For ZrGe2 (Cmcm), a mean nearest-neighbour distance of 2.6822 Å is targeted, with a tolerance of 0.0010 Å. The strain along [100] under uniaxial stress is varied, and each setting is calculated with PBEsol in GPAW 26.7.0. The search is restricted to 0, +1.2, +2.4 and +3.6 %, since runs are possible at these settings alone.

The first run, at 0 %, gives 2.6751 Å.

The value obtained so far was too low. It is known that stretching a crystal usually moves its atoms apart. The next run therefore used +2.4 %, on the side this points to. It gave 2.6880 Å.

A linear estimate puts the target at roughly +1.3 %. The nearest setting, +1.2 %, gives 2.6818 Å.

The result meets the target of 2.6822 Å within the tolerance. No further run is needed, and the search ends after three runs.